This page records a search for the pressure that gives GeO2 (rutile) a minimum optical phonon frequency of 96 cm⁻¹, within 2 cm⁻¹. All runs were made with PET-OMAD-S in UPET. Runs can be performed at the following settings only: 0, 4, 8 and 12 GPa.

First, 0 GPa is tried. This gives 125 cm⁻¹.

Too high a value was returned by the first run, made at an extreme setting. This left settings on a single side, of which 4 GPa was taken next. It gave 108 cm⁻¹.

A straight line through the last two runs reaches the target at about 6.8 GPa. The nearest available setting, 8 GPa, gives 96 cm⁻¹.

With this, the target of 96 cm⁻¹ is met within the tolerance, and the search is ended.

The runs are summarised below in the order in which they were made.

```
pressure (GPa)  min. optical phonon at Γ (cm⁻¹)
0                                           125
4                                           108
8                                            96
```